Calculations with PBE+D3(BJ) in GPAW 26.7.0 show at which pressure the lattice parameter c of Ga4SeS3 (P3m1) comes to 15.088 Å, within 0.040 Å. The calculations can be done at 0, 1, 2 and 4 GPa only.

The first run, at 0 GPa, gives 15.580 Å. A value that is too high calls for a change of setting. Since pressure usually shortens the lattice parameters, the change went toward 2 GPa. This gave 15.114 Å. The result lies within the tolerance. No further runs are needed.